The aim here is to find the biaxial strain in the (001) plane at which the volume per atom of Li4CoCuO4 (P2/m) reaches 9.62 Å³, within 0.01 Å³. This is done with calculations using PBE in VASP. No settings other than -1, -0.5, 0, +0.5 and +1 % can be used in the calculations.

The search starts at 0 %, where the result is 9.55 Å³.
At this stage the value is too low. Since stretching a crystal usually gives it more volume, the search moved to +1 %, and the calculation there gave 9.68 Å³.
Drawing a straight line through the last two results puts the target at about +0.54 %. The closest available setting is +0.5 %, and there the value is 9.62 Å³.
This meets the target: at +0.5 %, the value is 9.62 Å³, after three runs in total.